The target is a Debye temperature of 405.98 K, within 9.00 K. There are 11 crystals with the half-Heusler structure to choose from. Each is calculated in turn with MACE-MPA-0 in MACE. For each candidate, earlier calculations provide the mean nearest-neighbour distance. These values are given in the table.

```
candidate  mean nearest-neighbour distance (Å)
YPdSn                                     2.90
AlCoNi                                    2.38
AlGaAu                                    2.65
LiZnN                                     2.12
HfRuSi                                    2.61
VMoSi                                     2.52
YPdBi                                     2.91
GdAuSn                                    2.94
RuMoSi                                    2.53
PtMoSi                                    2.54
LiTbPb                                    2.88
```

Among crystals with the half-Heusler structure, a larger mean nearest-neighbour distance mostly goes with a lower Debye temperature. This follows from earlier results and guides the search.

The search begins with LiZnN. Its Debye temperature is 627.13 K. The result is above the target. The next choice is RuMoSi, with a larger mean nearest-neighbour distance of 2.53 Å. It gives 417.10 K. By a linear estimate, the target needs a mean nearest-neighbour distance of about 2.55 Å. Among the remaining crystals, PtMoSi is closest at 2.54 Å. Its result is 176.10 K. The search is complete, and it found nothing. Following the search rule, the wanted crystal should have a mean nearest-neighbour distance from 2.53 Å to 2.54 Å. Not one of the untried candidates lies in this span. Over three runs, the closest value was 417.10 K, for RuMoSi.